We wanted to find the pressure at which NaF (rock salt) had a Young's modulus of 94.8 GPa, give or take 1.0 GPa. For that we ran PBEsol in Quantum ESPRESSO 7.5. Only the settings 0, 1.5, 3, 4.5 and 6 GPa are admissible for the calculations.

We opened with a run at 0 GPa. It returned 77.7 GPa. That first run, at the outermost setting, gave a value that was too low. Nothing lay past it, so we went the other way to 1.5 GPa, and the result was 84.0 GPa. A straight line through the last two runs reached the target at about 4.1 GPa. The nearest setting available was 4.5 GPa, and it gave 94.7 GPa. This was close enough to 94.8 GPa, so no further runs were needed.

All of the runs from above are collected in the table below, first to last.

| pressure (GPa) | Young's modulus (GPa) |
|---|---|
| 0 | 77.7 |
| 1.5 | 84.0 |
| 4.5 | 94.7 |